# Search over biaxial strain in the (10-10) plane for a target volume per atom in Si4GeSnC4 (P3m1)

For Si4GeSnC4 (P3m1), the goal is a volume per atom of 14.00 Å³ within 0.04 Å³, and the biaxial strain in the (10-10) plane that gives it is sought through GFN1-xTB calculations in tblite 0.8.0. The available settings were limited to -2, -1, 0, +1 and +2 %.

Starting at -2 %, the calculation gives 13.25 Å³. It is known that stretching a crystal usually gives it more volume. With the current value too low, this points to -1 %, and the result there is 13.43 Å³. The last two runs, joined by a straight line, point to about +2.2 %. The run is made at +2 %, the nearest available setting, with a result of 13.98 Å³. That result lies close enough to 14.00 Å³, so no further run is needed.